# Searching crystals that contain gallium for a target effective electron mass

We look for a crystal with an effective electron mass of 0.386 mₑ, give or take 0.020 mₑ, among 12 crystals that contain gallium. The effective electron mass is computed for one candidate after another, with PBE in SIESTA. All calculations start from structures relaxed with PBEsol. From earlier calculations, the band gap is already known for every candidate:

| candidate | structure | band gap (eV) |
|---|---|---|
| LiGaS2 | Pca2_1 | 2.298 |
| LaGa2BiO6 | P-3m1 | 2.273 |
| GaAlSb2 | R3m | 0.430 |
| AlGa4Sb5 | R3m | 0.302 |
| Mg3AlGaO6 | R3m | 3.068 |
| GaInCu2O4 | P-3m1 | 0.488 |
| NaGaS2 | I-42d | 2.847 |
| Y2ScAlGa4N8 | P3m1 | 1.948 |
| Ga2S3 | R-3c | 0.515 |
| Al3GaO6 | R3 | 4.837 |
| Ga3In3SbP5 | P31m | 0.914 |
| AlGa3O6 | Cm | 2.688 |

In earlier results for crystals that contain gallium, the ones whose band gap is larger mostly have an effective electron mass that is larger, so the band gap is a useful guide here.

We start with Mg3AlGaO6, which gives an effective electron mass of 0.335 mₑ.

Below the target. Al3GaO6 has a larger band gap, 4.837 eV, and gives 0.386 mₑ.

That fits the target of 0.386 mₑ, so this crystal is the answer.